To find a work function of 3.02 eV, within 0.06 eV, among 8 films with (001) faces, we evaluate the candidates one at a time with PBE in SIESTA.

The following table reports the mean nearest-neighbour distance of each candidate as known from earlier calculations.

| candidate | crystal structure | film | mean nearest-neighbour distance (Å) |
|---|---|---|---|
| NiSi(001) | P2_13 | 6.7 Å | 2.33 |
| TiB(001) | Pnma | 6.8 Å | 2.02 |
| Ni2Pt4Mo3(001) | – | 12 Å, Ni at the surface | 2.63 |
| TiAl2(001) | I4_1/amd | 18.1 Å | 2.74 |
| Sr2AuC(001) | Cmcm | 12.5 Å | 2.75 |
| Al(001) | fcc | 4.0 Å | 2.86 |
| IrO2(001) | rutile | 9.5 Å | 1.94 |
| CrF2(001) | P2_1/c | 11.8 Å | 1.98 |

Earlier results for films with (001) faces show that those with a larger mean nearest-neighbour distance mostly have a smaller work function, and this guides the choice of the next candidate. We begin with Ni2Pt4Mo3(001) and obtain 4.54 eV. Since the value is too high, the search moves to Sr2AuC(001), whose mean nearest-neighbour distance is larger at 2.75 Å. Its result is 2.21 eV. From the last two results, a linear estimate places the target at a mean nearest-neighbour distance of about 2.71 Å. We choose TiAl2(001), whose mean nearest-neighbour distance of 2.74 Å is nearest, and obtain 3.99 eV. After three runs, the search ends without a match. The results so far and the guiding rule place the wanted crystal at a mean nearest-neighbour distance between 2.74 Å and 2.75 Å, yet none of the untried candidates falls in that range. The closest result belongs to Sr2AuC(001), at 2.21 eV.